**The band gap of LaCuO2 (R-3m) as a function of the biaxial strain in the (0001) plane**

Using r2SCAN in the unnamed plane-wave code, we seek the biaxial strain in the (0001) plane for which the band gap of LaCuO2 (R-3m) comes to 2.59 eV, allowing a tolerance of 0.01 eV. Because the runs could be performed only at -1.5, -0.75, 0, +0.75 and +1.5 %, the search for the wanted value is restricted to these settings.

The search opens with a run at -0.75 %, which gives 2.80 eV. The result lies above the target, and with only one run the direction is unknown, so a second run follows at -1.5 %, giving 2.85 eV.

The straight line through the two latest points crosses the target at about +2.40 %, and the nearest available setting, +1.5 %, yields 2.59 eV. This meets the target of 2.59 eV within the tolerance, and the search stops.

Each run described in this section appears in the table below, arranged in the order in which it was made.

| strain (%) | band gap (eV) |
|---|---|
| -0.75 | 2.80 |
| -1.5 | 2.85 |
| 1.5 | 2.59 |